Among 16 crystals of space group R3m that contain phosphorus, we want one whose Debye temperature comes to 198 K, within 10 K. The calculations use SevenNet-l3i5 in SevenNet 0.13.0, one candidate at a time.

Here is the mean atomic mass of each candidate, which is already known:

```
candidate   mean atomic mass (u)
Ga5SbAs3P                     73
Ga5AsP4                       55
GaInP2                        62
Al5AsP4                       33
GaB3Sb2P2                     51
AlGa4AsP4                     50
Al4AsP3                       34
Ga2In2Sb3P                    96
In4BiAsP2                    101
InTlP2                        95
AlIn3Bi2P2                   106
Ga6InSb5P2                    86
Al4GaSb3P2                    60
Al5SbAs3P                     51
In4AsP2N                      76
In5SbAs3P                     95
```

Earlier results for crystals of space group R3m that contain phosphorus show that those with a higher mean atomic mass mostly have a lower Debye temperature. We use this to guide our choice.

First we calculate Al5AsP4 and get a Debye temperature of 466 K. We are above the target, which points to a higher mean atomic mass. The next candidate is In4BiAsP2, with a mean atomic mass of 101 u, and it gives 200 K. This is the one we were after, with the target of 198 K met, and the search ends after two runs.